For SiC (zinc blende), we look for the share of C replaced by Ge that gives a volume per atom of 22.0 Å³ (within 0.6 Å³). Calculations with PBE in GPAW will tell us. The available settings are 0, 25, 50, 75 and 100 %. No values in between can be computed here.

Run one, at 25 %, gives 13.0 Å³. The value is below the target. With a single point we cannot yet see the direction. We try 75 %. The result is 18.6 Å³.

Right direction, too small a step. We continue to 100 %. There the value is 22.1 Å³. This is close enough to the target of 22.0 Å³. We stop here.

For reference, the next table repeats each run from the text above, in the sequence in which the runs were carried out.

| share replaced (%) | volume per atom (Å³) |
|---|---|
| 25 | 13.0 |
| 75 | 18.6 |
| 100 | 22.1 |